The task is to find, among 12 crystals of three elements, a crystal whose volume per atom is 16.7 Å³ to within 0.6 Å³. Candidates are computed one by one with LDA in SIESTA. The table below gives the known mean atomic mass of each candidate.

```
candidate  structure  mean atomic mass (u)
AlBN2            R3m                  16.5
AlGa2As3       I-4m2                  65.2
PdPtS2          C2/m                  91.4
MgSn3O4         Pmm2                  55.6
Ga2Ge2Se5      P-3m1                  75.5
Hf2Nb3N5      I4/mmm                  70.6
Zn2Ga2Se5      P-3m1                  73.9
TaMoS4          Pmmn                  67.5
FeNiB2        Pmc2_1                  34.0
AlB3As4         Pmm2                  44.9
KScO2           R-3m                  29.0
GeSn2Se6       P-31m                  87.1
```

The choice is guided by what earlier results show for crystals of three elements, namely that a higher mean atomic mass mostly comes with a larger volume per atom.

Our first choice is Hf2Nb3N5. Its volume per atom is 10.7 Å³.

Since this falls short, we choose a candidate with a higher mean atomic mass, namely PdPtS2 (91.4 u). Its result is 16.5 Å³.

The search is therefore over: this crystal meets the requirement.